At which share of Hf replaced by Zr does the volume per atom of Hf3AlN (Cmcm) come to 17.331 Å³, within 0.040 Å³? I answered this with calculations using r2SCAN in the unnamed plane-wave code. Only 0, 33.3, 66.7, 83.3 and 100 % can be used as settings.

At 33.3 %, the first calculation yields 16.922 Å³.
This is below the target, and a single run does not show which way to go, so I made a second run at 83.3 %. It gives 17.357 Å³.
The value is within the tolerance, so the search was complete after two runs.